I am searching 12 crystals of space group Pm-3n for a lattice parameter a of 5.018 Å, within 0.030 Å, calculating one candidate at a time with r2SCAN-L in VASP 6.6.1. For each candidate I already have the mean atomic mass:

| candidate | mean atomic mass (u) |
|---|---|
| Ta3Pt | 184.48 |
| Ti3Ir | 83.96 |
| Mo3Sn | 101.64 |
| Ta | 180.95 |
| V | 50.94 |
| Ta3Rh | 161.44 |
| Zr3Sn | 98.10 |
| Cr3Rh | 64.72 |
| Nb3Pt | 118.45 |
| Hf3Pt | 182.64 |
| Cr3Si | 46.02 |
| Nb3Sn | 99.36 |

Earlier results for crystals of space group Pm-3n show that those with a higher mean atomic mass mostly have a larger lattice parameter a. I use this to choose the next candidate.

The first candidate is Cr3Si, and its lattice parameter a comes out as 4.478 Å.

The result is below the target, so I picked Nb3Pt, with a higher mean atomic mass of 118.45 u. Result: 5.185 Å.

The linear estimate from the last two results is a mean atomic mass of about 101.34 u. The closest remaining candidate is Mo3Sn, at 101.64 u, which gives 5.113 Å.

The last two results point, along a straight line, to a mean atomic mass near 79.46 u. I ran Ti3Ir, whose mean atomic mass is 83.96 u, and got 5.006 Å.

Good enough: this crystal meets the target, and it took four runs.